The aim of this part of the work was to locate the share of Se replaced by S for which the longitudinal speed of sound of PbSe (rock salt) equals 3.22 km/s within a tolerance of 0.02 km/s. The calculations were carried out with PBE in VASP. Since runs are possible only at 0, 25, 50, 75 and 100 %, the answer is restricted to these values.

At 25 %, the initial run gives 3.29 km/s.

The value is above the target, but a single point cannot reveal which way to move, so a further calculation at 0 % was performed. It gives 3.22 km/s. This value lies within the tolerance, so the search was complete after two runs.